The target is a longitudinal speed of sound of 6.3 km/s, within 0.1 km/s, among 9 crystals that contain indium. Each candidate's longitudinal speed of sound is calculated in turn with SevenNet-0 in SevenNet 0.13.0.

Below is the mean atomic mass of each candidate, which is already known.

| candidate | mean atomic mass (u) |
|---|---|
| Al2In4SbAs4P (P1) | 80.5 |
| Sc3InO6 (Cm) | 34.6 |
| In7Cu4Sb (R3m) | 98.3 |
| Zn2InAgS4 (I-42m) | 60.2 |
| Al2In3BP6 (Cm) | 49.6 |
| In4CdSb4S (R3m) | 109.1 |
| NaInSe (P4/mmm) | 72.3 |
| Ga3InAs4 (P-43m) | 78.0 |
| In4Pt (Im-3m) | 130.9 |

The choice of candidates rests on earlier results for crystals that contain indium: those with a higher mean atomic mass mostly have a lower longitudinal speed of sound.

For Zn2InAgS4, the first candidate, the result is 4.4 km/s. The result is below the target, so I took Sc3InO6, with a lower mean atomic mass of 34.6 u. It gives 6.7 km/s. The linear estimate from the last two results is a mean atomic mass of about 39.1 u. The closest remaining candidate is Al2In3BP6, at 49.6 u, giving 5.3 km/s. After three runs, I have stopped the search with nothing found. The results and the search rule put the mean atomic mass of the wanted crystal between 34.6 u and 49.6 u, with 6.3 km/s as the aim, but no candidate left untried lies in that interval. The closest was Sc3InO6, with 6.7 km/s.